Target: a Poisson's ratio of 0.192 for InN (rock salt), within 0.003. The setting varied is share of In replaced by Sc, and each run uses LAK in VASP. The choice of setting is confined to 0, 25, 50, 75 and 100 %.

The first run, at 75 %, gives 0.217. As the value is too high and the direction is not yet known, the next run is at 50 %. It yields 0.237. Since the step went the wrong way, 100 % is tried next. It gives 0.191. This is within the tolerance, so the search ends. An exact value of 0.192 would lie at roughly 99.0 %, interpolated between runs.